### Which number of layers gives the wanted electron affinity for BN (Fmm2)

Target: an electron affinity of 1.617 eV for BN (Fmm2), within 0.030 eV. The setting to vary is the number of layers. All runs use rev-vdW-DF2 in Quantum ESPRESSO. The search is limited to 1, 2, 3 and 4 layers. Runs cannot be made at any other setting.

A first calculation at 3 layers gives 2.054 eV.

That is too high. The direction is not yet known. A second run goes at 2 layers. It gives 1.795 eV.

The last step went the right way. It did not go far enough. The next run is at 1 layer. It gives 1.597 eV.

The target is met at 1 layer, with 1.597 eV. In all, three runs were made.